The question was which of 8 crystals that contain cobalt had a net spin moment per atom of 0.235 μB, within 0.040 μB. The net spin moment per atom was calculated for one candidate at a time with optB88-vdW in SIESTA 5.4.2. Before these calculations, all structures had been relaxed with PBE. Values of density of states near the Fermi level from earlier calculations were available for all candidates and are given below.

```
candidate	DOS within 0.2 eV of the Fermi level (states/eV per atom)
AlCdCoRu (P4mm)	1.06
MnCo2Pd (P4mm)	1.26
CoAg (R-3m)	1.12
CoRu (Cmmm)	1.66
FeCo3Ni4 (P2/m)	1.12
Co3HgC (Pm-3m)	1.09
Co3Cu3Sn2 (R-3m)	1.09
Co2RhRu (P4/mmm)	1.35
```

Earlier results for crystals that contain cobalt showed that those with a higher density of states near the Fermi level mostly had a larger net spin moment per atom, and this guided the choice of candidates.

1. First, MnCo2Pd was taken, giving a net spin moment per atom of 1.708 μB.
2. A candidate with a lower density of states near the Fermi level was needed because the result was too high. AlCdCoRu, with 1.06 states/eV per atom, gave 0.270 μB.

The search ended here, since this was the crystal that had been sought.